Target: lattice parameter b of Si2GeC (Cm) equal to 3.3821 Å within 0.0090 Å, varying pressure. Method PBEsol, code GPAW 26.7.0. The setting can only take the values 0, 4, 8 and 16 GPa.

At 8 GPa the result is 3.3415 Å. The value so far is too low. Since pressure usually shortens the lattice parameters, the next setting to try is 0 GPa, which gives 3.4500 Å. A straight line through the last two runs hits the target at about 5.0 GPa. The nearest available setting is 4 GPa, which gives 3.3871 Å. That is close enough to 3.3821 Å to be within the tolerance, so no further runs are needed.

For reference, here are the runs in the sequence they were done.

```json
[
  {"pressure (GPa)": 8, "b (Å)": 3.3415},
  {"pressure (GPa)": 0, "b (Å)": 3.4500},
  {"pressure (GPa)": 4, "b (Å)": 3.3871}
]
```